I ask at which pressure the volume per atom of Y2ScAlO6 (P-6m2) reaches 12.766 Å³, within 0.030 Å³, and answer this with SevenNet-l3i5 calculations in SevenNet. The settings available to me were 0, 3, 6 and 9 GPa, and I have no results in between.

I begin at 0 GPa, where I find 12.999 Å³. At this point my result was too high. It is known that pressure lowers the volume per atom, so the next setting I chose was 3 GPa, and it yielded 12.768 Å³. This matches the target of 12.766 Å³ within the tolerance, so I stopped the search after two runs.